**Adjusting biaxial strain in the (0001) plane to reach a target c-axis product of resistivity and mean free path for Ru (hcp)**

This search looks for the biaxial strain in the (0001) plane at which the c-axis product of resistivity and mean free path of Ru (hcp) equals 3.724 ×10⁻¹⁶ Ω m² within 0.009 ×10⁻¹⁶ Ω m². Each run is a PBE calculation in VASP. The workflow only runs at a fixed set of settings, so I can choose among -3, -2, -1 and 0 % and no other values.

I start at 0 %, which gives 3.871 ×10⁻¹⁶ Ω m². Because the first run, at the end of the range, gave a value that was too high, I could only move in one direction. I chose -2 % and obtained 3.718 ×10⁻¹⁶ Ω m². The value is within the tolerance, which completes the search in two runs. Between the runs, the value would pass exactly 3.724 ×10⁻¹⁶ Ω m² near -1.92 %.